Finding the pressure at which NaLaZr2O6 (P4/mmm) reaches a target lattice parameter c

The task is to find the pressure at which NaLaZr2O6 (P4/mmm) has a lattice parameter c of 8.3151 Å, to within 0.0040 Å. Calculations with PBE, performed in Quantum ESPRESSO 7.5, provide the answer. Each run must use one of the following settings: 0, 2, 4 and 6 GPa.

A first calculation is made at 0 GPa. The result is 8.3675 Å.

The value obtained so far is too high. Since pressure usually shortens the lattice parameters, the next run uses 4 GPa, which gives 8.3138 Å. The target of 8.3151 Å is reached at 4 GPa, with 8.3138 Å, after two runs in total.